Using PBEsol in VASP 6.6.1, we search for the pressure that gives NbRuN2 (P-6) a change in volume per atom of −1.25 %, within a tolerance of 0.09 %. Keep in mind that the runs are limited to 1.5, 3, 4.5 and 6 GPa.

Our first calculation is at 3 GPa, and it gives −0.95 %. This lies above the target. To see which way the value moves, we run at 4.5 GPa as well and get −1.41 %. The target of −1.25 % lies between the results for 3 GPa and 4.5 GPa, but neither is within the tolerance. The closest is 4.5 GPa, with −1.41 %. A straight line between the two results would reach the target at about 4.0 GPa.